The question was which of 12 crystals that contain zinc reaches a formation energy of -0.90 eV/atom within 0.09 eV/atom, and we answered it by calculating one candidate at a time with MACE-MPA-0+D3(BJ) in MACE. For each candidate the volume per atom is already known from earlier calculations:

| candidate | structure | volume per atom (Å³) |
|---|---|---|
| ZnSnO2 | P4mm | 16.50 |
| MgZnCdTe3 | P6_3mc | 32.38 |
| ZnSe | wurtzite | 22.92 |
| Mg3ZnSi2Ge2O12 | P1 | 10.74 |
| Zn3In3AsP2Te3 | Cm | 27.47 |
| Zn5TeC2 | P-62m | 16.72 |
| ZnS | P6_3mc | 19.51 |
| MgZnH4O4 | P2/m | 8.10 |
| Na2ZnGeO4 | C222_1 | 13.61 |
| La2ZnSnO6 | P4/mmm | 12.97 |
| Zn3Cd3Se5S | P3m1 | 25.16 |
| Zn2CdSnO4 | Imm2 | 15.12 |

For crystals that contain zinc, earlier results show a higher formation energy mostly where the volume per atom is larger, so this trend guides the search.

Starting with MgZnCdTe3, we obtain -0.50 eV/atom. Since the result is too high, we chose Zn3In3AsP2Te3, whose volume per atom is smaller at 27.47 Å³, and obtained -0.28 eV/atom. With Zn3In3AsP2Te3 the value moved the wrong way, so the volume per atom is not the only factor at work, and we carried on with the remaining candidates. Since the result is too high, we chose Zn3Cd3Se5S, whose volume per atom is smaller at 25.16 Å³, and obtained -0.64 eV/atom. The last two results, taken on a straight line, call for a volume per atom near 23.49 Å³, and the best match remaining, ZnSe with 22.92 Å³, gives -0.69 eV/atom. A linear estimate from the last two results points to a volume per atom of about 13.51 Å³. Among those left, Na2ZnGeO4 (13.61 Å³) is closest, with a result of -1.90 eV/atom. Joining the last two results by a straight line suggests a volume per atom of roughly 21.30 Å³. The closest remaining candidate is ZnS, at 19.51 Å³, which yields -0.87 eV/atom. This lies within the tolerance around the target of -0.90 eV/atom, so this crystal is the one sought, found after six runs.